Among 14 crystals with the rock-salt structure, a crystal is sought whose elastic constant C44 lies within 1.00 GPa of 15.42 GPa. The elastic constant C44 is obtained candidate by candidate from SevenNet-0 calculations in SevenNet. Earlier calculations provide the mean nearest-neighbour distance for every candidate, as set out in the following table.

```
candidate,mean nearest-neighbour distance (Å)
PbSe,3.111
SnTe,3.205
ScBi,3.023
CdO,2.392
MoC,2.189
LiCl,2.568
YAs,2.922
BaS,3.231
CoS,2.339
TiN,2.127
RbF,2.863
CuCl,2.554
CaSe,2.982
ZrGe,2.754
```

For crystals with the rock-salt structure, a larger mean nearest-neighbour distance has mostly been accompanied by a lower elastic constant C44 in earlier results. This relation is used to direct the search.

The first candidate is CoS, whose elastic constant C44 comes out as 17.93 GPa. As the value is too high, the search moved to a larger mean nearest-neighbour distance, taking CdO (2.392 Å). The outcome was 46.44 GPa. Against expectation, the value for CdO lies further from the target, so the mean nearest-neighbour distance cannot account for everything. The search is continued nonetheless. As the value is too high, the search moved to a larger mean nearest-neighbour distance, taking YAs (2.922 Å). The outcome was 25.52 GPa. The last two results, taken on a straight line, point to a mean nearest-neighbour distance of approximately 3.178 Å. This is best matched among the remaining crystals by SnTe, with 3.205 Å. The result was 16.10 GPa. As this agrees with the target of 15.42 GPa, the crystal in question is the one sought, found after four runs.